### Biaxial strain in the (0001) plane as a means of fixing the volume per atom of SiO2 (P3_221)

This experiment determines, with WC in GPAW 26.7.0, the biaxial strain in the (0001) plane at which SiO2 (P3_221) has a volume per atom within 0.04 Å³ of 13.24 Å³. Calculations can be carried out at the following settings only: -1, 0, +1 and +2 %.

An initial run at 0 % returns 13.00 Å³.

The current result is too low. It is known that stretching a crystal usually gives it more volume, so the search moves to +2 %, where the value is 13.48 Å³.

On a linear estimate the target lies at about +1.0 %. Of the settings available, +1 % is nearest. It gives 13.23 Å³.

This is within the tolerance, and the search ends.